Calculations in VASP 6.6.1 with r2SCAN are used here. They should find the strain along [010] under uniaxial stress at which Ni4SiGe3 (Pm) reaches a uniaxial stress of -1.7 GPa, within 0.2 GPa. Each run must use one of the listed settings. These are -2, -1, +1 and +2 %.

At +1 %, the first run gives 1.3 GPa. Here the result is too high. It is known that more stretching needs more tensile stress. Following this, we try -2 %. It yields -2.3 GPa. One side of the target is at -2 %, the other at +1 %. The run at -1 %, between them, gives -1.3 GPa. At this point the search stops. Neither -2 % nor -1 % is within the tolerance, although -1.7 GPa lies between their results. The two are neighbours. Closest is -1 %, with -1.3 GPa. Interpolating linearly gives about -1.4 % for the target.

For reference, every run is listed below in sequence.

```json
[
  {"strain (%)": 1, "uniaxial stress (GPa)": 1.3},
  {"strain (%)": -2, "uniaxial stress (GPa)": -2.3},
  {"strain (%)": -1, "uniaxial stress (GPa)": -1.3}
]
```